The question addressed here is which of 15 crystals that contain tungsten has a density of states near the Fermi level of 0.24 states/eV per atom, within 0.02 states/eV per atom. The density of states near the Fermi level is calculated with MS2 in VASP 6.6.1, one candidate at a time. The following table gives the mean atomic mass of every candidate, which is known in advance.

```
candidate          structure  mean atomic mass (u)
ZrNbWC3                 P3m1                    67
WSi2                  I4/mmm                    80
CuW                   P4/nmm                   124
Ti2WCN2                 P3m1                    53
Ir3Ru3W2               P-6m2                   156
TaWO4                  I-4m2                    71
BaWO3       cubic perovskite                    74
WMo                   P4/nmm                   140
TaNbW2                P4/mmm                   160
WAs2                  I4/mmm                   111
WAs                   I4_1md                   129
TiTaW2                P4/mmm                   149
TiWSi4                  F222                    57
Ti2W2Si3Ge              Pmm2                    78
NbWO4                  I-4m2                    57
```

Earlier results for crystals that contain tungsten show that those with a higher mean atomic mass mostly have a higher density of states near the Fermi level. This guides the choice of candidates.

A first calculation for WAs yields 0.62 states/eV per atom.

Since the value is too high, a candidate with a lower mean atomic mass follows, namely TaWO4 with 71 u. The calculation gives 0.22 states/eV per atom.

This crystal is the one looked for, and no further candidates need to be examined.